The task is to identify, among 13 crystals of four elements, one with a formation energy of -1.868 eV/atom within 0.070 eV/atom. Calculations with PBEsol in GPAW are carried out for one candidate at a time.

The candidates and their mean nearest-neighbour distances, as known from earlier calculations, are summarised below.

| candidate | structure | mean nearest-neighbour distance (Å) |
|---|---|---|
| Li4Ga4SiGe3 | P-43m | 2.566 |
| Sr2SnPbO6 | Fm-3m | 2.214 |
| Al2AsPO8 | I-4 | 1.644 |
| Li2TaNbS6 | R3 | 2.378 |
| FeNiP2Br2 | Pm | 2.261 |
| Ga3InCd2S8 | C2 | 2.328 |
| Ba2Ag2TeC | P-6m2 | 2.782 |
| Al9CuAgIr | P4mm | 2.734 |
| Na2Au2TeSe | P4mm | 2.903 |
| Al2In2SeS3 | Pm | 2.439 |
| AlGaInSb3 | Imm2 | 2.686 |
| SrCaMg2O8 | P-1 | 1.722 |
| SrCdBiF | P4/nmm | 2.754 |

Among crystals of four elements, earlier results indicate that a larger mean nearest-neighbour distance mostly goes with a higher formation energy. The selection of candidates is guided accordingly.

The first candidate is AlGaInSb3, whose formation energy comes out as -0.106 eV/atom.

Since the value exceeds the target, the next candidate was chosen with a smaller mean nearest-neighbour distance. This is SrCaMg2O8, at 1.722 Å, and the result was -1.830 eV/atom.

This crystal meets the requirement, and the search is accordingly closed.